We want to find the biaxial strain in the (001) plane at which HfO2 (P4_2/nmc) has a volume per atom of 11.15 Å³, within 0.01 Å³. The runs are done with PBE in GPAW. Keep in mind that calculations are available only at -1.5, -1, -0.5 and 0 %, so the answer has to be one of these settings.

The first run, at 0 %, gives 11.33 Å³. So far the result is too high. Recall that stretching a crystal usually gives it more volume. Following that, we try -1 % next and obtain 11.15 Å³. This is within the tolerance, so the search stops here.